For Ga2In3Sb5 (R3m), the biaxial strain in the (0001) plane was varied to bring the mean nearest-neighbour distance to 2.7485 Å, within 0.0020 Å. Each run was a MACE-MPA-0 calculation in MACE. The only settings at which runs could be carried out were -3, -2, -1 and 0 %.

The first setting tried was -3 %, and the result was 2.7260 Å.
At this point the value was too low. From physics, stretching a crystal usually moves its atoms apart. Following this, -1 % was run next and gave 2.7475 Å.
This was within the tolerance of the target, so the search ended.